## Finding the biaxial strain in the (001) plane that gives MgZnO2 (P4/mmm) a chosen mean nearest-neighbour distance

Which biaxial strain in the (001) plane gives MgZnO2 (P4/mmm) a mean nearest-neighbour distance of 2.11 Å, within 0.01 Å? Runs with PBE in VASP settle it. Runs are possible only at the following settings: 0, +1, +2 and +3 %.

A run at 0 % yields 2.15 Å.

Starting at the extreme setting left a value that is too high. Every remaining setting lies on one side. The next run uses +1 % and gives 2.13 Å.

The last two results, joined by a straight line, hit the target at about +2.0 %. A run at +2 %, the nearest setting, gives 2.11 Å.

The result lies within the tolerance, so no further run is needed.

The table gives every run from this text in the order it was made.

| strain (%) | mean nearest-neighbour distance (Å) |
|---|---|
| 0 | 2.15 |
| 1 | 2.13 |
| 2 | 2.11 |